We have 13 crystals of four elements. We want one with a formation energy of −1.186 eV/atom, give or take 0.100 eV/atom. Each candidate is calculated in turn, using PBE in VASP.

We already know the volume per atom of every candidate from earlier calculations. Here they are.

```
candidate       structure  volume per atom (Å³)
CaLa2TiO6             R-3                 13.95
Sc2AlIn2N5            R3m                 11.53
MnFe3Pd2Pt2          P4mm                 14.17
Hf2WMoN4            P-6m2                 10.91
HfNbCN                R3m                 11.56
ZrHfRe2Si2          P-62m                 16.02
ZrHf2SiO8           P-4m2                 10.87
Ta4AlTe4Se4         F-43m                 25.74
Mg2ZnCd3O6             Cm                 14.47
AlGaSbAs       I2_12_12_1                 26.71
HfTaCo4Si4           Cmmm                 13.04
Er7Tm2V10Ge10        Immm                 18.67
GaCuSeS        I2_12_12_1                 20.87
```

In earlier results for crystals of four elements, volume per atom and formation energy mostly rise together. So we pick candidates by their volume per atom.

Our first calculation is for MnFe3Pd2Pt2. It gives −0.161 eV/atom. Too high, so the next pick has a smaller volume per atom. That is ZrHf2SiO8, at 10.87 Å³, and it comes out at −2.984 eV/atom. A linear estimate gives a volume per atom of about 12.97 Å³. We choose HfTaCo4Si4, whose volume per atom of 13.04 Å³ is the closest remaining. The calculation gives −0.628 eV/atom. A linear estimate from the last two results points to a volume per atom near 12.53 Å³. The closest remaining candidate is HfNbCN, with 11.56 Å³. Its result is −1.152 eV/atom. That is our crystal. In total we made four runs.